Search among films that contain germanium for a target ionisation energy

Among 11 films that contain germanium, I searched for one with an ionisation energy within 0.10 eV of 5.32 eV, calculating the candidates one at a time with PBEsol in GPAW. I had relaxed the crystal structures with r2SCAN before these calculations. I start from the band gaps obtained in earlier calculations, which the table below gives for each candidate.

| candidate | crystal structure | film | band gap (eV) |
|---|---|---|---|
| Li2GeO3(100) | Cmc2_1 | 4.8 Å | 3.8 |
| GePb2C(11-20) | R3m | 4.0 Å | 0.5 |
| GeSnTeSe(11-20) | R3m | 6.3 Å | 0.7 |
| Si3Ge2SnC2(11-20) | P3m1 | 9.0 Å | 0.2 |
| BaGeO3(001) | P2_12_12_1 | 19.3 Å | 3.3 |
| SiGeO4(001) | P2/c | 9.3 Å | 3.3 |
| GeSnSeS(11-20) | R3m | 6.0 Å | 0.9 |
| Si2GeN4(010) | P2_1/m | 7.4 Å | 1.0 |
| GeO2(001) | P4_12_12 | 7.2 Å | 2.3 |
| HgGeS(11-20) | P3m1 | 5.3 Å | 1.1 |
| SiGe(010) | Ama2 | 11.1 Å, H-capped | 1.0 |

For films that contain germanium, earlier results indicate that a larger band gap mostly goes with a higher ionisation energy, and I chose the candidates with this in mind. A first run for Si3Ge2SnC2(11-20) gives 4.71 eV. That is too low, so I turned next to a crystal with a larger band gap: GeSnSeS(11-20), whose band gap is 0.9 eV. It gives 4.92 eV. A straight line through the last two results puts the target at a band gap of about 2.2 eV. Of the remaining candidates, GeO2(001) comes nearest, at 2.3 eV. It gives 7.71 eV. The linear estimate from the last two results is a band gap of about 1.1 eV. Among the remaining crystals, HgGeS(11-20) with 1.1 eV is nearest, and its result is 5.30 eV. So this is the crystal that the search was meant to find, reached after four runs.